Calculations with PBEsol in Quantum ESPRESSO are used to find the biaxial strain in the (001) plane that brings the shear modulus of BAs (zinc blende) to 122 GPa, within 1 GPa. Calculations are available only at the following settings: 0, +1, +2 and +3 %.

At +1 %, the first run yields 125 GPa.

Since the value is too high and its trend unknown, a second run is made at 0 %. It yields 128 GPa.

By a linear estimate, the target lies at about +2.0 %. The next run uses the nearest available setting, +2 %, and gives 122 GPa.

This is within the tolerance, which ends the search after three runs.